We sought the pressure at which the band gap of ZnSnO2 (Imma) reached 1.56 eV to within 0.02 eV, using r2SCAN+D3(BJ) calculations in VASP. Structural relaxation had been done separately, with r2SCAN. Runs were possible only at 0, 2, 4 and 6 GPa.

We started at 0 GPa, which gave 1.72 eV.
Because the first run, at an extreme setting, already gave a value that was too high, the search could only move in one direction. 4 GPa came next and gave 1.42 eV.
From a straight line through the last two points, the target lay at about 2.1 GPa. The run at 2 GPa, the nearest setting, gave 1.55 eV.
The value was within the tolerance, which ended the search.